Among 11 films with (110) faces, one with an electron affinity of 4.46 eV within 0.07 eV is sought. The calculations use PBEsol in GPAW 26.7.0, one candidate at a time.

From earlier calculations, band gap is already known for each candidate:

```
candidate,crystal structure,film,band gap (eV)
Hg5Te2S3(110),–,"10 Å, Te at the surface",0.18
LiAgCl2(110),P4/mmm,5.3 Å,1.64
CdSe(110),zinc blende,10.7 Å,1.21
ZnSe(110),–,"8 Å, Se at the surface",1.90
Cs2SnI4Br2(110),Imm2,13.2 Å,0.54
GeSe2(110),Pa-3,9.6 Å,0.49
HfSiO4(110),I4_1/amd,9.3 Å,4.47
InP(110),zinc blende,8.4 Å,1.26
RbBr(110),rock salt,9.7 Å,3.83
MgZnO2(110),–,"8 Å, Zn at the surface",1.27
BaTe(110),rock salt,7.4 Å,0.85
```

Guiding the choice is a rule from earlier results for films with (110) faces: as band gap rises, electron affinity mostly falls.

1. The search begins with MgZnO2(110), which gives 3.31 eV.
2. Too low. Next is Hg5Te2S3(110), whose band gap of 0.18 eV is smaller, with a result of 4.45 eV.

That matches 4.46 eV closely enough, so the search stops after two runs.